Which of 12 crystals that contain molybdenum has a maximum zone-centre phonon frequency without LO shift of 851.0 cm⁻¹, within 20.0 cm⁻¹, is determined by calculating the maximum zone-centre phonon frequency without LO shift of one candidate at a time with SevenNet-l3i5 in SevenNet. The candidates and their volume per atom, known from earlier calculations, are as follows.

```
candidate    structure  volume per atom (Å³)
Zr2HfMoN4         Pmm2                  11.7
CoRu3Mo2            Cm                  14.1
WMo2Si2Ge4        C2/m                  14.9
HfMoN             P3m1                  13.5
Al2Mo        CdI2 type                  15.2
VMo2Si2N5          R3m                   8.9
Ti3Mo3Si2C4      P-3m1                  12.1
Hf2TiMoO8         P2/m                  12.1
TaVMoC3           P3m1                  10.3
TaNbW5Mo           R3m                  16.5
In3WMo2O12        C2/m                  12.7
TaNb5Al4Mo6         C2                  16.5
```

Earlier results show that for crystals that contain molybdenum the maximum zone-centre phonon frequency without LO shift is mostly lower when the volume per atom is larger. The choice of candidates follows this trend.

The search begins with Hf2TiMoO8, which gives 743.9 cm⁻¹. Since the value falls short of the target, the search moves to a smaller volume per atom and takes TaVMoC3 (10.3 Å³). Its result is 625.2 cm⁻¹. Contrary to expectation from the volume per atom, the result for TaVMoC3 is further from the target. The search proceeds with the remaining candidates. With the value too low, the next choice is VMo2Si2N5, whose volume per atom of 8.9 Å³ is smaller. The calculation gives 851.8 cm⁻¹. The value is within the tolerance of the target, so this is the crystal that was looked for, and three runs were needed.